### The biaxial strain in the (0001) plane at which Ti2Ta2VC5 (R-3m) attains a chosen mean nearest-neighbour distance

We ask at which biaxial strain in the (0001) plane the mean nearest-neighbour distance of Ti2Ta2VC5 (R-3m) reaches 2.1648 Å, within 0.0020 Å, and answer this with PET-OMAD-S calculations in UPET. Runs are available at -1.5, 0, +1.5 and +3 % and at no other settings.

At 0 %, the starting point, the result is 2.1506 Å. The value so far is too low. Since stretching a crystal usually moves its atoms apart, the next run moved to +3 %, which gave 2.1787 Å. From a straight line through the last pair of results, the target should be reached near +1.5 %. The nearest setting available to us is +1.5 %, and it yields 2.1646 Å. This is within the tolerance of the target value, so the search ends here after three runs.